Aim: the biaxial strain in the (001) plane that brings the strain normal to the plane of FeNi (P4/mmm) to -3.071 %, within 0.300 %. Method: EAM in LAMMPS. The set of settings I can compute is fixed to -2, -1, +1 and +2 %, and no other setting can be checked.

My first calculation is at -2 %, with a result of 2.960 %. So far the value is too high. It is known that a crystal that is stretched in a plane usually gets thinner across it. I therefore choose -1 % as the next setting and obtain 1.505 %. I estimate the target at about +2.1 % with a straight line through the previous two runs. Running at +2 %, the nearest setting, I obtain -3.142 %. With this the target is met, and I close the search after three runs.